### Finding the share of Hf replaced by Al that gives HfRu (CsCl type) a target volume per atom

For HfRu (CsCl type), we search for the share of Hf replaced by Al that gives a volume per atom of 14.266 Å³ within 0.200 Å³, using PBEsol in VASP 6.6.1. Runs exist only at the following settings: 0, 33.3, 66.7 and 100 %.

Starting at 100 %, the calculation gives 13.181 Å³. A value that is too low at the outermost setting leaves only one direction open. The search therefore tries 33.3 % next and obtains 15.364 Å³.

The last two runs, joined by a straight line, point to about 67 %. The closest available setting, 66.7 %, gives 14.312 Å³. The target, 14.266 Å³, is reached within the tolerance, and the search stops.

All runs mentioned above appear in the table below, from first to last.

| share replaced (%) | volume per atom (Å³) |
|---|---|
| 100 | 13.181 |
| 33.3 | 15.364 |
| 66.7 | 14.312 |